For Pd (fcc), the volume per atom is to be brought to 14.57 Å³ within 0.01 Å³ by choosing the biaxial strain in the (001) plane. Runs use PBEsol in SIESTA 5.4.2. Calculations are limited to 0, +0.75, +1.5 and +2.25 %.

First run at +1.5 %: the result is 14.61 Å³. 0 % is tried next because the value so far is too high and stretching a crystal usually gives it more volume. The result is 14.52 Å³.

Drawing a straight line through the last two results puts the target near +0.83 %. At +0.75 %, the nearest available, the value is 14.57 Å³. That is within the tolerance, so the search ends here.